Selection of a crystal of prescribed volume per atom from crystals that contain tin

The target is a volume per atom of 18.8 Å³ ± 0.7 Å³. Among 8 crystals that contain tin, candidates are calculated one by one using PET-OMAD-S (UPET 0.3.1). Known values of mean atomic mass for all candidates are as follows.

```
candidate    structure  mean atomic mass (u)
HfSi3GeSnN8         Pm                  40.4
SiSn7            P-43m                 107.4
BaCuSnO4          I4mm                  54.8
CdSnPbS3          I4mm                  89.1
Si5Ge6Sn         P-4m2                  57.9
SnPbTeSe          P2/m                 133.1
SiSnAs2          I-42d                  74.2
SnPb3Se4         Pm-3m                 132.0
```

Among crystals that contain tin, previous calculations indicate that those with a higher mean atomic mass mostly have a larger volume per atom, which is used to select the next candidate.

The first candidate, HfSi3GeSnN8, gives a volume per atom of 12.6 Å³.

The last value lies below the target. Moving to a higher mean atomic mass, Si5Ge6Sn (57.9 u) is calculated, and 22.3 Å³ is obtained.

From a linear fit to the last two results, the target corresponds to a mean atomic mass near 51.6 u. BaCuSnO4, at 54.8 u, is calculated next: 13.5 Å³.

The search concludes with a negative result. From the values obtained and the guiding rule, the mean atomic mass of the sought crystal is bounded by 54.8 u and 57.9 u. No untried candidate falls between these bounds. The closest result, 22.3 Å³, was obtained for Si5Ge6Sn, after three runs in total.